The aim is to find the pressure that brings the mean nearest-neighbour distance of TaNbCo5Ru (Pmm2) to 2.5357 Å, within 0.0010 Å. Each run is a PBEsol calculation in VASP. For reference, the available settings are 0, 2.5, 5 and 7.5 GPa, and no others.

The first run, at 0 GPa, gives 2.5433 Å.

The current value is too high. From physics, pressure usually brings the atoms closer together, so the search steps to 2.5 GPa. This gives 2.5353 Å.

The result meets the target within the tolerance, which ends the search after two runs.